At what pressure does Ba2ZrTaO6 (P4/mmm) reach a volume per atom of 13.85 Å³, to within 0.03 Å³? I run PBEsol calculations in VASP to answer that. Keep in mind that the setup allows 0, 2.5, 5 and 7.5 GPa and nothing else.

I start at 7.5 GPa and get 13.53 Å³.

So far the value comes out too low. I choose 2.5 GPa next because pressure lowers the volume per atom, and it gives 13.87 Å³. That result is close enough to 13.85 Å³, and the search ends after two runs.